Here the goal is an effective hole mass of 0.242 mₑ, to within 0.050 mₑ, among 12 crystals of space group Amm2. I did the calculations one by one with PBEsol in Quantum ESPRESSO. I collected the band gap of the candidates from earlier calculations in this table:

```
candidate     band gap (eV)
Li5PS4Cl2              2.60
KYTi2O6                2.16
Zn2Cd2TeSeS2           0.55
MgZnCd2Se4             0.95
CaTiO3                 2.29
Mg2CrWO8               2.63
AlGaIn2AsP3            0.70
CrMoO6                 1.49
Sc3Al2GaN6             1.54
NaLiB2H8               6.34
PbTiO3                 1.92
Cd2Pb2TeSeS2           0.64
```

I chose the next candidate using a trend from earlier results: for crystals of space group Amm2, a larger band gap mostly means a larger effective hole mass. For KYTi2O6, my first candidate, the effective hole mass is 1.300 mₑ. This is too high, so a crystal with a smaller band gap is next: Zn2Cd2TeSeS2, with 0.55 eV. It gives 0.201 mₑ. So this is the crystal I was looking for.